A Fermi velocity of 9.849 ×10⁵ m/s, within 0.200 ×10⁵ m/s, is sought among 15 crystals that contain bismuth. The Fermi velocity of each candidate is obtained separately from a PBEsol calculation in GPAW. The table below lists the mean nearest-neighbour distance for each candidate, taken from earlier calculations.

| candidate | structure | mean nearest-neighbour distance (Å) |
|---|---|---|
| GeBiTe2 | R-3m | 3.0062 |
| AlInBi2 | Amm2 | 3.0280 |
| CrFeBi2 | P-3m1 | 2.7206 |
| InAuBi | half-Heusler | 2.9354 |
| PtBi2 | CdI2 type | 2.7577 |
| AuBiTe2 | R3m | 2.9270 |
| HgSiBi2 | P3m1 | 2.7344 |
| CuAgAuBi | P3m1 | 2.7237 |
| AuBiS2 | P3m1 | 2.5735 |
| Mg3Bi | Cu3Au type | 3.2230 |
| ScBi | rock salt | 2.9687 |
| MgZrBi2 | R-3m | 2.9902 |
| BiTe | rock salt | 3.1954 |
| Ni2BiAs | P-6m2 | 2.4659 |
| InAu2Bi | P-6m2 | 2.8228 |

Within crystals that contain bismuth, previous results suggest that a larger mean nearest-neighbour distance usually comes with a higher Fermi velocity, so the mean nearest-neighbour distance serves as a guide.

First to be calculated is HgSiBi2, which comes out at 4.570 ×10⁵ m/s. To bring the result up, a crystal with a larger mean nearest-neighbour distance is needed, and BiTe, with a mean nearest-neighbour distance of 3.1954 Å, gives 12.280 ×10⁵ m/s. The last two results, taken on a straight line, point to a mean nearest-neighbour distance of about 3.0500 Å, so AlInBi2 is chosen, whose mean nearest-neighbour distance of 3.0280 Å is closest among those left. It gives 9.656 ×10⁵ m/s. The value is close enough to the target of 9.849 ×10⁵ m/s, so the search ends with this crystal.